Calculations at the RPBE level in the unnamed code are used here to find, one by one, which of 12 crystals that contain arsenic has a mean nearest-neighbour distance of 3.171 Å, within 0.030 Å.

The table gives the known mean atomic mass of every candidate.

| candidate | structure | mean atomic mass (u) |
|---|---|---|
| LaAs | NiAs type | 106.92 |
| LaAs | rock salt | 106.92 |
| GaAs | zinc blende | 72.32 |
| ZrCoAs | P-42m | 75.03 |
| ZrCoAs | P4_2/mmc | 75.03 |
| InAs | zinc blende | 94.87 |
| GaIn2Sb2As | P3m1 | 102.97 |
| ZrCoAs | P4/nmm | 75.03 |
| LaAs | zinc blende | 106.92 |
| AlAs | wurtzite | 50.95 |
| GaAlAs2 | P3m1 | 61.64 |
| AlAs | zinc blende | 50.95 |

In earlier results for crystals that contain arsenic, mean atomic mass and mean nearest-neighbour distance mostly rise together: a higher mean atomic mass goes with a larger mean nearest-neighbour distance. This guides the choice.

The search begins with GaAs, which gives 2.513 Å.

The value lies below the target. A candidate with a higher mean atomic mass is needed. LaAs (NiAs type), at 106.92 u, gives 3.162 Å.

Being within the tolerance, this crystal concludes the search.